**Searching crystals that contain sodium for a crystal with the band gap I need**

The aim is to find, among 8 crystals that contain sodium, a crystal whose band gap is 7.04 eV to within 0.20 eV. Each candidate is calculated in turn with mBJ using VASP. These calculations start from structures that had already been relaxed with HSE06. Below are the candidates together with their mean atomic mass, which is known already.

```
candidate	mean atomic mass (u)
Na2CO3 (P6_3/mmc)	18
NaLi3C2O6 (P-3m1)	14
Na3SbSe4 (I-43m)	63
Na3PSe4 (I-43m)	52
Na3AsSe4 (I-43m)	57
NaLiCO3 (P6_3/mmc)	15
Na4P3C4N (Pmm2)	21
Na3LiC2O6 (P-6m2)	16
```

Since earlier results for crystals that contain sodium show that a higher mean atomic mass mostly comes with a smaller band gap, that relation is used to decide which candidate to try.

1. The search begins with Na4P3C4N, for which the band gap is 3.09 eV.
2. Being too low, this calls for a candidate with a mean atomic mass that is lower. NaLi3C2O6, at 14 u, gives 7.08 eV.

That matches the target of 7.04 eV, and the search ends after two runs.